### Selection from films that contain arsenic by electron affinity

Among 17 films that contain arsenic, one with an electron affinity of 5.02 eV, within 0.05 eV, was to be found. Candidates were calculated one at a time with LDA in CP2K. Structural relaxation had been carried out beforehand with PBE.

Earlier calculations have already provided the band gap of every candidate. These values are listed here:

| candidate | crystal structure | film | band gap (eV) |
|---|---|---|---|
| Al3Ga2As2P3(100) | Imm2 | 5.9 Å | 0.4 |
| In5Sb3As2(100) | I-4m2 | 4.6 Å | 0.8 |
| Al4GaSb2As3(11-20) | R3m | 8.4 Å | 0.9 |
| Al2In3Sb3As2(100) | Imm2 | 8.9 Å | 0.6 |
| Ga5As4P(11-20) | R3m | 6.0 Å | 0.3 |
| CdSiAs2(11-20) | R3m | 8.3 Å | 0.3 |
| Ga5As2P3(11-20) | R3m | 5.9 Å | 0.4 |
| Al5SbAs3P(11-20) | R3m | 4.1 Å | 1.9 |
| CuAsS(010) | Pnma | 5.7 Å | 0.9 |
| Ga3As2P(010) | Imm2 | 12.0 Å | 0.9 |
| Ga6As5P(010) | Cm | 12.1 Å | 0.9 |
| Al2In3As2P3(11-20) | R3m | 8.3 Å | 1.3 |
| Na3AsSe4(100) | P-42_1c | 18.6 Å | 0.5 |
| GaInSbAs(100) | Pmm2 | 10.9 Å | 0.3 |
| Al2AsP(11-20) | R3m | 6.0 Å | 0.3 |
| Al2GaIn2As5(11-20) | R3m | 4.2 Å | 1.7 |
| Al3Ga3Bi2SbAs3(010) | Cm | 19.2 Å | 0.3 |

Earlier results for films that contain arsenic show that those with a larger band gap mostly have a smaller electron affinity, and this was used to guide the choice of candidates. The search was started with Al2AsP(11-20), which gave 5.21 eV. Too high a result was obtained, and the next candidate, Na3AsSe4(100), was picked for its larger band gap of 0.5 eV. Its result is 5.03 eV. This lies within the tolerance, and the search was stopped after two runs, with this crystal as the result.